You want to know which of 8 crystals of three elements comes to a density of 6.68 g/cm³, give or take 0.06 g/cm³. I work through them one at a time with MACE-MPA-0 in MACE 0.3.16. The table below lists the mean atomic mass of each candidate, which is already known.

| candidate | mean atomic mass (u) |
|---|---|
| Hf3GeO8 (P2/m) | 61.34 |
| YIn3O6 (Pc) | 52.94 |
| CoRuSi2 (P2_1) | 54.04 |
| TiSi3O8 (R-3m) | 21.68 |
| NbCo6Si6 (P6/mmm) | 47.31 |
| MnCdO3 (I4/mcm) | 43.07 |
| MgAg6O4 (P6_3mc) | 66.87 |
| Al3Cu2Rh (Fmm2) | 51.82 |

For crystals of three elements, earlier results show the mean atomic mass and the density mostly rising together. I use this to pick the next candidate. I start with TiSi3O8, which gives 1.90 g/cm³. The value is too low. Next is CoRuSi2, with a higher mean atomic mass of 54.04 u, and it gives 7.44 g/cm³. Going by a straight line through the last two results, the target lies near a mean atomic mass of 49.60 u. The closest remaining candidate is Al3Cu2Rh, at 51.82 u, which gives 6.12 g/cm³. Since the result lies below the target, I pick YIn3O6, whose mean atomic mass is higher at 52.94 u. It gives 6.66 g/cm³. It falls within the tolerance, so this crystal is the one, found after four runs.